PBE calculations in VASP are used to find the strain along [010] under uniaxial stress that gives ZnAl6SnN8 (Pm) a mean nearest-neighbour distance of 1.898 Å. A result within 0.001 Å counts as a match. The settings that can be computed are -4.5, -3, -1.5 and 0 %.

The first calculation is done at -3 %. It gives 1.902 Å.

A value that is too high calls for a change of setting. It is known that stretching a crystal usually moves its atoms apart. This points to -4.5 %. With -4.5 %, the value is 1.896 Å. Between -4.5 % and -3 % there is no further setting. The target of 1.898 Å lies between their two results. Each misses it by more than the tolerance. The closer is -4.5 %, giving 1.896 Å. A linear estimate places the target near -4.0 %.